Selection by minimum optical phonon frequency among crystals of space group P-4m2

Of 9 crystals of space group P-4m2, the one whose minimum optical phonon frequency equals 66.10 cm⁻¹ to within 2.00 cm⁻¹ is to be identified. Calculations are done singly, with PET-MAD-S 1.6+D3(BJ) using UPET.

For each candidate, the mean nearest-neighbour distance is available from earlier work and is summarised here.

| candidate | mean nearest-neighbour distance (Å) |
|---|---|
| GaBN2 | 1.700 |
| In2AsP | 2.573 |
| Ba2Hf2N3F3 | 2.273 |
| Zn2TeSe | 2.506 |
| Cd2SeS | 2.566 |
| CdHgI4 | 2.814 |
| MgZnTe2 | 2.676 |
| Hg2SeS | 2.591 |
| Zn2SeS | 2.363 |

For crystals of space group P-4m2, previous results indicate that the minimum optical phonon frequency is mostly lower when the mean nearest-neighbour distance is larger. This is used to order the candidates. The first calculation, for Cd2SeS, yielded 44.55 cm⁻¹. As the value is too low, the search moved to a smaller mean nearest-neighbour distance, choosing Zn2SeS (2.363 Å). The calculation gave 83.12 cm⁻¹. Drawing a straight line through the previous two results pointed to a mean nearest-neighbour distance of about 2.453 Å. Among those left, Zn2TeSe (2.506 Å) was closest. Its result was 67.39 cm⁻¹. This identifies the crystal in question, and no further candidates were examined.